This section searches 13 films with (101) faces for one with a minimum direct gap of 4.249 eV. A deviation of 0.100 eV is allowed. Each candidate is calculated separately with PBEsol in the unnamed plane-wave code.

The next table shows one value per candidate. It is the mean nearest-neighbour distance, taken from earlier calculations.

| candidate | crystal structure | film | mean nearest-neighbour distance (Å) |
|---|---|---|---|
| HfO2(101) | P4_2/nmc | 14.6 Å | 2.06 |
| CaWO4(101) | I4_1/a | 9.5 Å | 1.88 |
| BiVO4(101) | I4_1/a | 4.7 Å | 1.78 |
| SrAlGaSe4(101) | P4/nbm | 7.2 Å | 2.44 |
| Ba3Lu2O6(101) | I4/mmm | 8.4 Å | 2.23 |
| LaNbO4(101) | I4_1/a | 9.7 Å | 1.94 |
| BeO(101) | P4_2/mnm | 7.0 Å | 1.55 |
| ZnGa2S4(101) | I-42m | 9.3 Å | 2.22 |
| SrCu2S2(101) | I4/mmm | 10.7 Å | 2.42 |
| YVO4(101) | I4_1/a | 4.6 Å | 1.79 |
| NaMgAs(101) | P4/nmm | 11.2 Å | 2.75 |
| ZrO2(101) | P4_2/nmc | 11.8 Å | 2.07 |
| LiCuS(101) | P4_2/mmc | 6.4 Å | 2.31 |

Among films with (101) faces, a larger mean nearest-neighbour distance mostly goes with a smaller minimum direct gap. This is known from earlier results. It helps us choose the next candidate.

The first crystal to be calculated is Ba3Lu2O6(101). It gives 2.727 eV.

The last result is below the target. So I looked for a smaller mean nearest-neighbour distance. LaNbO4(101) has a mean nearest-neighbour distance of 1.94 Å and gives 4.088 eV.

I drew a straight line through the last two results. It meets the target at a mean nearest-neighbour distance of roughly 1.91 Å. CaWO4(101) is nearest to this, with 1.88 Å, and gives 4.309 eV.

The target of 4.249 eV is met within the tolerance. The search over crystals took three runs.